# Screening crystals that contain gallium by volume per atom

Among 14 crystals that contain gallium, we look for one with a volume per atom of 9.91 Å³, to within 0.70 Å³. Each candidate is calculated in turn with PBE+D4, using CP2K.

The following table shows the mean atomic mass, which is known for every candidate.

<table>
<tr><th>candidate</th><th>mean atomic mass (u)</th></tr>
<tr><td>LiGaO2 (P3m1)</td><td>27.17</td></tr>
<tr><td>AlGa2In3As6 (P31m)</td><td>80.03</td></tr>
<tr><td>AlGa2In3Sb6 (P31m)</td><td>103.45</td></tr>
<tr><td>GaInO2 (P6_3/mmc)</td><td>54.14</td></tr>
<tr><td>Ga5In2Sb5P2 (Cm)</td><td>89.21</td></tr>
<tr><td>GaP (R-3m)</td><td>50.35</td></tr>
<tr><td>GaBAs2 (R3m)</td><td>57.59</td></tr>
<tr><td>AlGaSbP (R3m)</td><td>62.36</td></tr>
<tr><td>GaP (wurtzite)</td><td>50.35</td></tr>
<tr><td>AlGa2In3N6 (P31m)</td><td>49.58</td></tr>
<tr><td>GaB2SbN2 (Cm)</td><td>40.19</td></tr>
<tr><td>GaS (P6_3/mmc)</td><td>50.89</td></tr>
<tr><td>Li3Al2GaO6 (P31m)</td><td>20.04</td></tr>
<tr><td>AlGa2In3P6 (P31m)</td><td>58.06</td></tr>
</table>

Earlier results for crystals that contain gallium show that those with a higher mean atomic mass mostly have a larger volume per atom, and this guides the choice.

The first candidate is GaInO2, and its volume per atom comes out as 13.02 Å³.

The result exceeds the target. Next comes GaB2SbN2, with a lower mean atomic mass of 40.19 u, and it gives 14.32 Å³.

The result for GaB2SbN2 went against the rule of thumb, away from the target. This shows the mean atomic mass is not the whole story, and the search continues. We are above the target, so we move to a lower mean atomic mass and take LiGaO2 (27.17 u). The result is 10.97 Å³.

If we draw a straight line through the last two results, the target falls at a mean atomic mass of roughly 23.05 u. The closest candidate left is Li3Al2GaO6, at 20.04 u, which yields 10.32 Å³.

The search is complete after four runs, since this crystal meets the requirement.